Using PBEsol in VASP 6.6.1, we look for the biaxial strain in the (001) plane at which the volume per atom of Ti4C3N (Pm-3m) comes to 9.868 Å³, with a tolerance of 0.020 Å³. Our runs are limited to the settings -1.6, -0.8, 0, +0.8 and +1.6 %.

We begin with a run at -1.6 %, which gives 9.496 Å³.

So far the result is too low. We know that stretching a crystal usually gives it more volume. This points to -0.8 %, which yields 9.616 Å³.

We fit a straight line to the last two runs and find the target at roughly +0.88 %. Running at +0.8 %, the nearest available setting, gives 9.858 Å³.

The search stops here, with three runs in total, because this value matches 9.868 Å³ closely enough.